Search for a target surface energy among films with (110) faces

Which of 10 films with (110) faces has a surface energy of 2.59 J/m², to within 0.08 J/m²? The surface energy is obtained candidate by candidate from LDA calculations in VASP. The table below lists the mean nearest-neighbour distance of each candidate, taken from earlier calculations.

| candidate | crystal structure | film | mean nearest-neighbour distance (Å) |
|---|---|---|---|
| CsSc3Au2Te6(110) | C2/m | 8.0 Å | 2.781 |
| AgInTe2(110) | I-42d | 6.7 Å | 2.704 |
| Mg2Ge(110) | antifluorite | 11.2 Å | 2.698 |
| LiInO(110) | P4/mmm | 4.1 Å | 2.098 |
| CoNiSiSn(110) | P4mm | 6.8 Å | 2.314 |
| TiN(110) | rock salt | 8.9 Å | 2.020 |
| MgO(110) | rock salt | 8.8 Å | 2.015 |
| MgZnO2(110) | P4/mmm | 10.5 Å | 2.088 |
| FeNi2Pt(110) | Pmmm | 6.2 Å | 2.455 |
| TaC(110) | zinc blende | 6.7 Å | 2.013 |

The choice of candidates rests on a trend seen in earlier results for films with (110) faces, where a larger mean nearest-neighbour distance mostly comes with a lower surface energy. The initial calculation, for CoNiSiSn(110), yields 1.05 J/m². A result below the target calls for a crystal with a smaller mean nearest-neighbour distance. The next candidate, MgO(110) (2.015 Å), gives 2.56 J/m². The result matches the target of 2.59 J/m² within the tolerance, so this is the crystal that was looked for.